To see where the lattice parameter a of Sn (diamond) comes to 6.4296 Å within 0.0100 Å, I varied the pressure and calculated each case with PBEsol in Quantum ESPRESSO. Of all the settings, only 0, 2, 4 and 6 GPa are open to me for runs.

Starting at 0 GPa, I got a value of 6.5310 Å.

The value so far was too high. Since pressure usually shortens the lattice parameters, I knew which side to go to, and the next run at 4 GPa gave 6.3581 Å.

Following a straight line through the last two results, I expected the target near 2.3 GPa. So I tried 2 GPa, the nearest setting, and got 6.4362 Å.

This is close enough to 6.4296 Å, and the search ended with that run.